This search aims to find which of 11 crystals that contain magnesium reaches a minimum direct gap of 4.90 eV, to within 0.30 eV. The calculations use PBE in Elk, one crystal after another. The crystal structures used here had previously been brought to equilibrium with PBEsol. What is known beforehand is the mean atomic mass of each crystal, listed in the table below.

| candidate | mean atomic mass (u) |
|---|---|
| MgF2 (rutile) | 21 |
| MgO (P4_2/mnm) | 20 |
| MgSe (wurtzite) | 52 |
| MgCdTe2 (R3m) | 98 |
| KMgH3 (cubic perovskite) | 13 |
| KMgF3 (cubic perovskite) | 24 |
| MgTe (wurtzite) | 76 |
| MgZnTe2 (P3m1) | 86 |
| MgGeN2 (P3m1) | 31 |
| MgCdSe2 (R-3m) | 74 |
| Mg2AsCl (P3m1) | 40 |

For crystals that contain magnesium, previous calculations show that those with a higher mean atomic mass usually have a smaller minimum direct gap, and the search makes use of this trend. The search starts with Mg2AsCl, which gives 1.30 eV. Since the value is below the target, the search moves to a crystal with a lower mean atomic mass, namely KMgH3 (13 u), which gives 4.73 eV. The result sits close enough to the target to settle the matter, and the search ends with this crystal after two runs.